Here the goal is a minimum direct gap of 0.960 eV, to within 0.070 eV, among 13 sheets that contain sulfur. I did the calculations one by one with r2SCAN+D3(BJ) in GPAW. I collected the mean nearest-neighbour distance of the candidates from earlier calculations in this table:

| candidate | form | mean nearest-neighbour distance (Å) |
|---|---|---|
| SiS2 | single layer | 2.1509 |
| GeSeS | turned 180°, Se over Se | 2.4639 |
| PtSnS4 | single layer | 2.4227 |
| ZrS2 | 4 layers | 2.5619 |
| Sn4TeSe4S3 | 2 layers | 2.6558 |
| In2SeS | parallel, S over Se | 2.5814 |
| GaS | turned 180°, S over a hollow | 2.3364 |
| Hf2SeS3 | single layer | 2.5614 |
| ZrHfS4 | 2 layers | 2.5456 |
| Bi2S3 | turned 180°, S over Bi | 2.7731 |
| Al2SeS | turned 180°, Se over S | 2.3774 |
| Bi2Te2S | parallel, Te over S | 3.0134 |
| PtSnSe2S2 | 3 layers | 2.4660 |

Earlier results for sheets that contain sulfur suggest that the minimum direct gap is mostly smaller when the mean nearest-neighbour distance is larger. That guided my choice.

1. The first run, on Al2SeS, gives 2.898 eV.
2. This is too high, so a crystal with a larger mean nearest-neighbour distance is next: Bi2Te2S, with 3.0134 Å. It gives 0.937 eV.

This is the one, and the search ends here.